**The mean nearest-neighbour distance of BaSrTi2O6 (Fm-3m) as a function of biaxial strain in the (001) plane, and where it hits the target**

At which biaxial strain in the (001) plane does the mean nearest-neighbour distance of BaSrTi2O6 (Fm-3m) reach 2.1697 Å, within 0.0010 Å? We answer this with PBE calculations in CP2K 2026.2. Only the settings 0, +1.5, +3 and +4.5 % are available, so the search is limited to these values.

The search opens with a run at +4.5 %, which gives 2.1844 Å. Our value is too high, and stretching a crystal usually moves its atoms apart. The search therefore moves to +1.5 %, where we get 2.1695 Å. That is within the tolerance, and the search ends after two runs.